## Search over biaxial strain in the (0001) plane for a target Fermi velocity of HoB2 (P6/mmm)

The aim was to find the biaxial strain in the (0001) plane at which the Fermi velocity of HoB2 (P6/mmm) reached 5.861 ×10⁵ m/s, within 0.020 ×10⁵ m/s. This was answered with PBE+U calculations in VASP. Only the settings -2, -1, 0 and +1 % were available for the runs.

The run at 0 % came first and gave 5.979 ×10⁵ m/s. The value was too high. With only one run, the direction was unknown, so a second run followed at −1 %, giving 5.867 ×10⁵ m/s. The value lay within the tolerance, which ended the search.